We want the share of S replaced by P at which the maximum gap near the Fermi level of MoTeS (sheet) comes to 0.774 eV, give or take 0.010 eV, and we are finding it with PBEsol in GPAW 26.7.0. The available settings are 0, 8.33, 14.29 and 25 %, and nothing in between can be run.

The first run, at 14.29 %, gives 0.745 eV.

Too low so far. To see which way the value moves, we ran a second point at 8.33 % and got 0.774 eV.

This meets the target of 0.774 eV within the tolerance, and the search is finished.